# Looking through crystals that contain cobalt for a set value of Debye temperature

Our target is a Debye temperature of 351.3 K, within 5.0 K, among 13 crystals that contain cobalt. The Debye temperature is calculated one crystal at a time with SevenNet-0 in SevenNet 0.13.0.

Each candidate's mean atomic mass is known in advance, and the table lists it.

<table>
<tr><th>candidate</th><th>mean atomic mass (u)</th></tr>
<tr><td>Fe2Co3Ni2Pt7 (P4mm)</td><td>126.53</td></tr>
<tr><td>MnCo3 (Cu3Au type)</td><td>57.93</td></tr>
<tr><td>Co3Cu (P-6m2)</td><td>60.09</td></tr>
<tr><td>MnFeCoNi5 (Pmmm)</td><td>57.90</td></tr>
<tr><td>CoPdPt6Si8 (Pm)</td><td>97.53</td></tr>
<tr><td>Al3CoCu (P3m1)</td><td>40.69</td></tr>
<tr><td>CoWGe (P-62m)</td><td>105.13</td></tr>
<tr><td>Al2Co (CdI2 type)</td><td>37.63</td></tr>
<tr><td>Ti2Co2SiGe (Pmn2_1)</td><td>52.39</td></tr>
<tr><td>CoCuPtRu (P4mm)</td><td>104.66</td></tr>
<tr><td>MgCo2O3 (Imm2)</td><td>31.69</td></tr>
<tr><td>Co9Cu5 (Amm2)</td><td>60.58</td></tr>
<tr><td>AlCo2Ag (P-6m2)</td><td>63.18</td></tr>
</table>

Among crystals that contain cobalt, a higher mean atomic mass mostly goes with a lower Debye temperature, according to earlier results. That helps us pick the next candidate. The first candidate, MnFeCoNi5, comes out at 386.9 K. Above the target, so we choose AlCo2Ag, whose mean atomic mass of 63.18 u is higher, and obtain 335.6 K. Since the result is below the target, we pick MnCo3, with a lower mean atomic mass of 57.93 u. Result: 388.7 K. The value is too high. Going to a higher mean atomic mass, the next candidate is Co9Cu5 at 60.58 u, giving 349.1 K. Close enough to 351.3 K. This crystal is the one we were after.